Targeting a prescribed mean nearest-neighbour distance of WMo3Te4Se4 (P-6m2) via the biaxial strain in the (0001) plane

For WMo3Te4Se4 (P-6m2), the biaxial strain in the (0001) plane required for a mean nearest-neighbour distance of 2.633 Å within 0.001 Å is located by successive rev-vdW-DF2 runs in VASP 6.6.1. Calculations are available only at the following settings: -1, 0, +1 and +2 %.

The search starts at 0 %, giving 2.627 Å. It is known that stretching a crystal usually moves its atoms apart. As the value so far is too low, the search moves to +2 %, which gives 2.640 Å. The linear estimate is +0.9 %. The nearest setting, +1 %, is calculated next and gives 2.633 Å. With this result inside the tolerance, the search concludes after three runs.